Films with (111) faces: locating a crystal by its work function

Among 9 films with (111) faces, I searched for a work function of 3.930 eV within 0.050 eV, running PBE in SIESTA for one candidate at a time. The mean nearest-neighbour distance of each candidate is known from earlier calculations:

```
candidate       crystal structure                     film  mean nearest-neighbour distance (Å)
Ti4Ni3W2(111)                   –   10 Å, W at the surface                               2.4473
Al(111)                       fcc                   11.6 Å                               2.8512
Ti4Ni3Mo2(111)                  –  10 Å, Mo at the surface                               2.4463
Ru(111)                       fcc                    4.4 Å                               2.5492
AlCu3(111)                      –   8 Å, Al at the surface                               2.5873
Y2In3Pb3(111)                   –  11 Å, Pb at the surface                               3.2343
Nb3Sn(111)             Cu3Au type                    4.8 Å                               2.7778
Co3Ru2(111)                     –  10 Å, Ru at the surface                               2.4427
PdPt3(111)             Cu3Au type                    9.1 Å                               2.7752
```

Earlier results for films with (111) faces show that those with a larger mean nearest-neighbour distance mostly have a smaller work function. That guides the choice here. First candidate: Y2In3Pb3(111), with a work function of 3.440 eV. Below target, so the next candidate has a smaller mean nearest-neighbour distance: Al(111) at 2.8512 Å. It gives 3.904 eV. This crystal meets the target within the tolerance. Total: two runs.